Calculations with rVV10 in the unnamed code are used to determine the share of O replaced by F at which MoO3 (P2_1/m) reaches a lattice parameter a of 3.7637 Å, allowing a deviation of 0.0060 Å. Calculations are available only at 0, 4.17, 8.33 and 16.67 %, so the answer can be given only in terms of these settings.

Starting at 16.67 %, the first run returns 3.7461 Å. The opening run used a setting at the limit of the range, and its value turned out to be too low. This left only one side of the range open, so the search moved on to 4.17 %, where the value was 3.7760 Å. Drawing a straight line through the two most recent runs places the target at roughly 9.3 %, so the next run is made at the nearest available setting, 8.33 %, and gives 3.7617 Å. With this value inside the tolerance, the search is complete, having taken three runs in total.